Using UPET 0.3.1 with PET-OMAD-S, several runs were made to find the biaxial strain in the (0001) plane at which ZnSiN2 (R3m) has a mean nearest-neighbour distance of 1.7753 Å, allowing a difference of 0.0010 Å. No settings other than -1.6, -0.8, 0, +0.8 and +1.6 % can be used in the calculations.

A first run is made at +1.6 %, and it gives 1.7899 Å. At this stage the value is too high. Since stretching a crystal usually moves its atoms apart, the search moved to 0 %, and the calculation there gave 1.7805 Å. A straight line through the last two runs reaches the target at about -0.89 %. The nearest setting available is -0.8 %, which gives 1.7754 Å. With this value inside the tolerance, the search is finished.